MnCdSe2 (Cm): adjusting biaxial strain in the (001) plane to reach a set density

At what biaxial strain in the (001) plane does MnCdSe2 (Cm) have a density of 4.958 g/cm³, within 0.009 g/cm³? r2SCAN runs in VASP are used to find out. At -1.6, -0.8, 0, +0.8 and +1.6 % a run is possible, and at no other setting.

Run one: +1.6 %, giving 4.910 g/cm³. Because stretching a crystal usually lowers its density, a value that is too low calls for a move toward +0.8 %. There the result is 4.953 g/cm³. Close enough to 4.958 g/cm³. The search stops after two runs.